The question is which of 10 crystals that contain sulfur has a mean nearest-neighbour distance of 2.313 Å, within 0.020 Å. It is answered by calculating the mean nearest-neighbour distance of the candidates one by one, with PBE in VASP. For all candidates, the mean atomic mass is known in advance. It is given in the table below.

```
candidate  structure  mean atomic mass (u)
NaAlS2          P3m1                  28.5
BaCoSnS4         I-4                  63.3
VCu3S4         P-43m                  46.2
Zn3SeS2           Cm                  56.5
In2CS            R3m                  68.4
KNa2PS4        I-42m                  30.5
CdZnS2          Pmmm                  60.5
MgSnPb4S6       P2/m                  97.0
Bi2TeS2       I4_1md                 121.9
ZrHfGe2S8       Immm                  56.0
```

Earlier results for crystals that contain sulfur show that those with a higher mean atomic mass mostly have a larger mean nearest-neighbour distance. This is used to guide the choice of the next candidate. The calculation is first made for CdZnS2, giving 2.594 Å. A lower mean atomic mass should bring the value down, so NaAlS2 is chosen, with 28.5 u. Its result is 2.313 Å. Since the result is close enough to the target, 2.313 Å, this crystal is taken as the answer.